The runs below seek the pressure at which Ge (P6_3/mmc) has a lattice parameter c of 6.500 Å, within 0.007 Å. All of them were carried out with AM05 in VASP 6.6.1. Because runs are possible only at 0, 1.5, 3 and 4.5 GPa, any setting outside this list lies beyond what the data set can address.

The initial run is made at 0 GPa and gives 6.626 Å.

The result up to here was too high. Given that pressure usually shortens the lattice parameters, the appropriate next setting was 1.5 GPa, and it gave 6.570 Å.

Drawing a straight line through the two most recent results puts the target at about 3.4 GPa. The closest setting that can be used is 3 GPa, which gives 6.532 Å.

From a straight line through the previous two points, the target should lie at about 4.3 GPa. The run at 4.5 GPa, the closest setting available, returns 6.495 Å.

As this lies within the tolerance of the target, the search ended at this point.